Identification of a crystal with a given formation energy from among crystals that contain tellurium

Among 12 crystals that contain tellurium, one is sought whose formation energy equals −0.657 eV/atom within 0.020 eV/atom. The candidates are calculated one after the other with r2SCAN+SOC in the unnamed plane-wave code. The table below lists the mean atomic mass of each candidate, which is already known.

```
candidate	mean atomic mass (u)
LiInTe2 (R-3m)	94.2
ScGeBiTe4 (I-4m2)	119.6
PtPbTeSe (P4/mmm)	152.2
CaZnTe2 (P-31m)	90.2
Cd6Te3SeS2 (P31m)	100.0
Zn6Te3SeS2 (P31m)	76.5
Zn2HgTe3 (I2_12_12_1)	119.0
CdAg2SnTe4 (I-42m)	119.7
Li3VTe4 (P-43m)	72.8
Mg5ZnTe6 (P-31m)	79.4
HgPb2Te2Se (P-3m1)	158.2
CdHgTeS (P4/mmm)	118.2
```

Among crystals that contain tellurium, a higher mean atomic mass has in earlier results mostly gone with a higher formation energy, and the search is guided accordingly.

1. The first crystal calculated is HgPb2Te2Se, with a result of −0.321 eV/atom.
2. The value is too high. Taking CdAg2SnTe4 next, whose mean atomic mass is 119.7 u and thus lower, gives −0.262 eV/atom.
3. The result for CdAg2SnTe4 moved away from the target, contrary to the rule of thumb. The mean atomic mass is therefore not all that determines the result. The search continues. Since the value is too high, a candidate with a lower mean atomic mass is chosen, namely Mg5ZnTe6 (79.4 u). The calculation gives −0.850 eV/atom.
4. A straight line through the last two results puts the target at a mean atomic mass of about 92.6 u. Of the crystals left, LiInTe2 comes nearest, with 94.2 u. It gives −0.660 eV/atom.

This crystal therefore satisfies the condition, and the search ends after four runs.